### Screening of crystals of space group Fm-3m for a given band gap

We ask which of 12 crystals of space group Fm-3m has a band gap of 3.609 eV, within 0.200 eV. We compute the band gap for one candidate at a time with r2SCAN in GPAW 26.7.0.

Known values of the formation energy, from earlier calculations, are listed for each candidate in the table.

| candidate | formation energy (eV/atom) |
|---|---|
| Ir7Sb | 0.0730 |
| BaSrZr2O6 | −3.5745 |
| Ag3Pb | 0.0836 |
| Na3YBr6 | −1.9080 |
| Ca2TiSnO6 | −2.8475 |
| K2TaI6 | −1.1628 |
| KYSn2O6 | −2.1505 |
| CaSnF6 | −3.3207 |
| Cs2RbBiH6 | −0.0326 |
| Sr3WO6 | −2.8457 |
| AlCu3 | −0.1824 |
| Al7Ga | 0.0263 |

The choice of candidates follows a trend in earlier results for crystals of space group Fm-3m. There, a higher formation energy mostly comes with a smaller band gap.

The search begins with Cs2RbBiH6. Its band gap is 2.240 eV. The result undershoots. A lower formation energy should help, so we take AlCu3 (−0.1824 eV/atom). It returns 0.000 eV. Against the rule of thumb, AlCu3 increases the distance to the target. The formation energy is thus not all that counts. Since the value is below the target, we try Ca2TiSnO6, with a lower formation energy of −2.8475 eV/atom. This gives 3.661 eV. With this result inside the tolerance, the search identifies this crystal and stops.